## Selecting by shear modulus among crystals of four elements

My question here is which of 13 crystals of four elements reaches a shear modulus of 87.1 GPa, with a tolerance of 3.0 GPa. I answered it by calculating candidates one after another with SevenNet-0+D3(BJ) in SevenNet.

The following table summarises the formation energy of each candidate, taken from calculations carried out earlier.

<table>
<tr><th>candidate</th><th>structure</th><th>formation energy (eV/atom)</th></tr>
<tr><td>SrLi3AlTe4</td><td>P-43m</td><td>−0.75</td></tr>
<tr><td>Sb2AsPO8</td><td>Pm</td><td>−1.64</td></tr>
<tr><td>ScAlGa2O6</td><td>R3</td><td>−2.65</td></tr>
<tr><td>Sr2ZnTeO6</td><td>C2/m</td><td>−2.15</td></tr>
<tr><td>AlInCu2O4</td><td>C2/m</td><td>−1.60</td></tr>
<tr><td>InSb3Te4Se2</td><td>R3m</td><td>−0.25</td></tr>
<tr><td>GaIn3Se3S</td><td>P3m1</td><td>−0.53</td></tr>
<tr><td>Ba2TaAlO6</td><td>Fm-3m</td><td>−3.13</td></tr>
<tr><td>Al3Ga5Se6S2</td><td>P3m1</td><td>−0.65</td></tr>
<tr><td>CsRbPtI6</td><td>F-43m</td><td>−1.13</td></tr>
<tr><td>SiSnN2O</td><td>Cc</td><td>−1.02</td></tr>
<tr><td>LiSn2BiO6</td><td>P4/mmm</td><td>−1.51</td></tr>
<tr><td>BiSbTeSe2</td><td>R-3m</td><td>−0.29</td></tr>
</table>

My choice is guided by earlier results for crystals of four elements, in which those with a higher formation energy mostly show a lower shear modulus.

1. For SiSnN2O, the first candidate, I obtain 43.5 GPa.
2. This is too low, so I turned to a crystal with a lower formation energy: Sr2ZnTeO6, whose formation energy is −2.15 eV/atom. It gives 36.1 GPa.
3. The result for Sr2ZnTeO6 does not follow the rule of thumb and lies further from the target. The formation energy is therefore not the only factor, and I continue. As the value is too low, I went on to Ba2TaAlO6, whose formation energy of −3.13 eV/atom is lower. The calculation gives 88.0 GPa.

That matches the target of 87.1 GPa, and the search among the crystals is complete.